This section shows how to search a set of 11 crystals of four elements for a bulk modulus of 168.17 GPa, within 5.00 GPa. The bulk modulus of each candidate is calculated in turn with PET-MAD-S 1.6 in UPET. The following table gives the volume per atom for every candidate. These values were obtained in earlier calculations.

```
candidate	volume per atom (Å³)
Zn2GeSnAs4 (I-4)	23.93
MgCdSi2As4 (I-4)	23.69
ZnHg2Te2Se (Imm2)	30.96
HfTi4CN4 (Imm2)	10.17
CuAg3Sb4S8 (Pm)	23.16
ZnCu2GeSe4 (I-4)	21.84
CsRbPdCl6 (F-43m)	29.15
AlIn2AsN2 (Cm)	16.86
Ag3Bi2PSe6 (P-3m1)	23.27
Y2ScInN4 (C2/m)	13.30
Pb4Te2SeS (P2/m)	31.57
```

For crystals of four elements, earlier results suggest a simple rule: where the volume per atom is larger, the bulk modulus is mostly lower. We let this rule guide the search.

A first calculation is made for HfTi4CN4. The result is 246.46 GPa. Because this is too high, the next run is for AlIn2AsN2, a crystal with a larger volume per atom (16.86 Å³). It yields 109.97 GPa. If we draw a straight line through the last two results, we expect the target near a volume per atom of 14.01 Å³. The closest remaining crystal is Y2ScInN4 (13.30 Å³), which yields 168.13 GPa. This is the crystal we were looking for, and the search ends here after three runs.